Screening films that contain gallium for a target electron affinity

The question here is which of 8 films that contain gallium has an electron affinity of 4.1 eV, within 0.1 eV. The electron affinity is calculated one candidate at a time with optB88-vdW in CP2K. These calculations start from structures that had previously been relaxed with r2SCAN.

The table below gives the band gap of the candidates, as obtained in earlier calculations.

```
candidate	crystal structure	film	band gap (eV)
AlGa3As2P2(010)	Cm	5.9 Å	0.5
Al4GaAs5(010)	Cm	6.0 Å	0.5
GaIn4Sb5(100)	I-4m2	7.0 Å	0.2
GaIn5N6(10-10)	P31m	10.4 Å	0.4
AlGa2SbAs2(100)	I-4m2	8.2 Å	0.8
GaCuO2(11-20)	R-3m	7.4 Å	0.5
GaInAs2(11-20)	R3m	8.3 Å	0.9
Ga5AsP3N(100)	Imm2	3.8 Å	0.6
```

In earlier results for films that contain gallium, crystals with a larger band gap were mostly found to have a smaller electron affinity. This is taken into account when selecting the next candidate. The first candidate is GaIn5N6(10-10), and its electron affinity comes out as 5.1 eV. To bring the value down, we go to a larger band gap. The candidate GaInAs2(11-20), at 0.9 eV, gives 4.2 eV. This crystal is the one sought, and the search ends with two runs in total.